What biaxial strain in its plane gives PdTe2 (single layer) the wanted maximum zone-centre phonon frequency without LO shift

I want the biaxial strain in its plane at which PdTe2 (single layer) has a maximum zone-centre phonon frequency without LO shift of 199.9 cm⁻¹, to within 0.9 cm⁻¹. The runs are MACE-MPA-0 calculations in MACE. Runs are possible at -2, -1, 0, +1 and +2 % only, so I have to work with those points.

I start at 0 %, which gives 209.7 cm⁻¹.

The value is above the target, but one point is not enough to know which way to go. At +2 % I get 199.5 cm⁻¹.

Close enough to 199.9 cm⁻¹. I stop the search after two runs.